I wanted to find the pressure at which K2InAuI6 (P4/mmm) had a density of 4.86 g/cm³, to within 0.05 g/cm³, and ran PBE calculations in CP2K to find it. I was limited to runs at 0, 2, 4 and 6 GPa, so no intermediate settings were tried.

At 6 GPa, the first result was 5.40 g/cm³. With the result too high, I used the fact that pressure raises the density to pick the side of the next step. 4 GPa gave 5.16 g/cm³. From a linear estimate based on the last two runs, the target lay at about 1.5 GPa. I used 2 GPa, the nearest setting available, and got 4.87 g/cm³. That was within the tolerance of the target, so the search stopped there.

Here are all the runs described above, in the order I ran them:

| pressure (GPa) | density (g/cm³) |
|---|---|
| 6 | 5.40 |
| 4 | 5.16 |
| 2 | 4.87 |